The aim is to find, among 9 crystals that contain zirconium, a crystal whose minimum direct gap is within 0.1 eV of 6.3 eV. Each candidate is calculated in turn with G0W0@LDA in ABINIT 10.8.3. All crystal structures were relaxed beforehand with LDA.

The table gives the known mean atomic mass of each candidate.

| candidate | structure | mean atomic mass (u) |
|---|---|---|
| ZrTiO4 | Cmmm | 33.8 |
| BaZrO3 | cubic perovskite | 55.3 |
| ZrO2 | P4_2/nmc | 41.1 |
| ZrSiO4 | Cmmm | 30.6 |
| ZrGeO4 | P-4m2 | 38.0 |
| ZrHfO4 | P-4m2 | 55.6 |
| ZrO2 | fluorite | 41.1 |
| ZrTiO4 | P-4m2 | 33.8 |
| SrZrO3 | cubic perovskite | 45.4 |

Among crystals that contain zirconium, a higher mean atomic mass has mostly gone with a larger minimum direct gap in earlier results. The choice is guided by this.

For the first candidate, ZrO2 (P4_2/nmc), the minimum direct gap is 5.9 eV.

Since the result is too low, we turn to a higher mean atomic mass and take SrZrO3 (45.4 u). It gives 5.6 eV.

Against the rule of thumb, SrZrO3 moved the result away from the target. The mean atomic mass is evidently not the only factor, and the search goes on. Being too low, the result calls for a higher mean atomic mass. BaZrO3, with 55.3 u, gives 5.2 eV.

Contrary to the rule of thumb, the result moved away from the target with BaZrO3. Factors other than the mean atomic mass play a role, and we go on. A higher mean atomic mass should raise the result, so ZrHfO4 (55.6 u) is calculated next, giving 6.3 eV.

This result is within tolerance of the target, so this is the crystal sought.